# Which of the crystals of space group F-43m has the maximum zone-centre phonon frequency without LO shift we want

We're looking through 11 crystals of space group F-43m for a maximum zone-centre phonon frequency without LO shift of 137.02 cm⁻¹, with a tolerance of 20.00 cm⁻¹. The maximum zone-centre phonon frequency without LO shift of each candidate is calculated with SevenNet-l3i5 in SevenNet as we go. So we start from what earlier calculations give for the mean nearest-neighbour distance of each candidate:

| candidate | mean nearest-neighbour distance (Å) |
|---|---|
| HfCo4Mo | 2.517 |
| Al5CuSe8 | 2.463 |
| NbMnTlCo | 2.697 |
| Na2InPb | 3.322 |
| Li2GaPd | 2.648 |
| Cd4SiSnO8 | 1.965 |
| TaNb2W | 2.846 |
| GaW4Se8 | 2.484 |
| LiMn4CuS8 | 2.302 |
| MgSc4ZnO8 | 2.068 |
| Cu2AuSn | 2.779 |

Earlier results for crystals of space group F-43m show that those with a larger mean nearest-neighbour distance mostly have a lower maximum zone-centre phonon frequency without LO shift, so we use that to choose. Our first calculation is for Cd4SiSnO8, which comes to 732.63 cm⁻¹. The result exceeds the target, and the search turns to a larger mean nearest-neighbour distance. The choice is Na2InPb, at 3.322 Å, which yields 132.03 cm⁻¹. This is the crystal that meets 137.02 cm⁻¹, and we stop.